### Search among crystals of space group C2/m for a prescribed mean nearest-neighbour distance

PET-MAD-S 1.6 calculations in UPET 0.3.1 are used to identify, among 8 crystals of space group C2/m, a crystal whose mean nearest-neighbour distance equals 2.474 Å within 0.020 Å. One candidate is calculated at a time.

The following table gives the mean atomic mass of each candidate, which is known in advance.

| candidate | mean atomic mass (u) |
|---|---|
| TiTaNbN3 | 60.6 |
| BaSrGa8 | 78.3 |
| NaZnGa8 | 64.6 |
| Ta3WC4 | 96.8 |
| HfTiN2 | 63.6 |
| NbW2Si6 | 69.9 |
| Mg5ZnO6 | 23.6 |
| S | 32.1 |

In previous results for crystals of space group C2/m, the mean atomic mass and the mean nearest-neighbour distance tend to rise together, so a higher mean atomic mass is taken to indicate a larger mean nearest-neighbour distance when candidates are selected.

For NaZnGa8, chosen as the starting candidate, the mean nearest-neighbour distance is found to be 2.592 Å.

Since this result is too high, a crystal with a lower mean atomic mass is selected next: TiTaNbN3, with 60.6 u, which gives 2.128 Å.

A higher mean atomic mass is sought next because the value is too low, and HfTiN2, with a mean atomic mass of 63.6 u, gives 2.156 Å.

The wanted crystal could not be located among the candidates examined. It is inferred from the results and the governing rule that its mean atomic mass lies between 63.6 u and 64.6 u, a range in which no untried candidate is found. Across the three runs performed, the closest value, 2.592 Å, was computed for NaZnGa8.